# Reaching a set minimum optical phonon frequency in LaH2F (P6/mmm) by varying the strain along [11-20] under uniaxial stress

Which strain along [11-20] under uniaxial stress puts the minimum optical phonon frequency of LaH2F (P6/mmm) at 36.25 cm⁻¹, within 0.60 cm⁻¹? Calculations with PBEsol in VASP 6.6.1 settle it. Runs are only available at -2, -1, 0, +1 and +2 %.

Starting at 0 %: 46.31 cm⁻¹. Too high, but one run can't show which way to move. A second run at -2 %: 36.20 cm⁻¹. This is within the tolerance, and the search is done. Interpolated, the exact value 36.25 cm⁻¹ falls at about -1.99 %.